**Biaxial strain in the (001) plane required for a given band gap of WMoO6 (P4cc)**

This search looks for the biaxial strain in the (001) plane that gives WMoO6 (P4cc) a band gap of 2.595 eV, allowing 0.008 eV. All runs are done in GPAW with HSE06@PBE. Before these calculations, all structures had been relaxed with PBEsol. The available settings are restricted to -2.4, -1.6, -0.8 and 0 %.

Starting point: -2.4 %, with a result of 2.632 eV.

Because the starting setting lies at the edge of the range and its result is too high, the remaining settings all lie on one side. Of these, -0.8 % is run next and yields 2.533 eV.

A straight line through the last two runs reaches the target at about -1.80 %. The nearest available setting is -1.6 %, which gives 2.589 eV.

This is within the tolerance of the target, and the search stops after three runs.